Search over pressure for a target volume per atom in MgZnO2 (P3m1)

The question for this part of the work was at what pressure the volume per atom of MgZnO2 (P3m1) comes to 12.19 Å³, within 0.04 Å³. We answered it with PBE+D3 calculations in SIESTA 5.4.2. The set of settings we were able to run comprises 0, 2.5, 5, 7.5 and 10 GPa and nothing else.

The first run, at 10 GPa, gave 11.37 Å³. Since pressure lowers the volume per atom, and the value found so far was too low, the search shifted to 5 GPa, where the result was 11.75 Å³.

A linear estimate from the latest two points places the target at roughly −0.8 GPa, and the run at the nearest setting, 0 GPa, returned 12.20 Å³. The result matches the target of 12.19 Å³ within the tolerance, and with three runs made the search was finished.